### Which strain along [100] under uniaxial stress gives Co3C (Pnma) the density we want

The question here is at which strain along [100] under uniaxial stress the density of Co3C (Pnma) reaches 8.994 g/cm³, within 0.005 g/cm³. We answer it with PBEsol calculations in VASP. Runs can only be done at the following settings: -3.6, -2.4, -1.2 and 0 %.

We start at 0 % and get 8.958 g/cm³.

The value so far is too low. Since stretching a crystal usually lowers its density, the next setting to try is -1.2 %, and it gives 8.992 g/cm³.

This falls inside the tolerance, so the search is finished.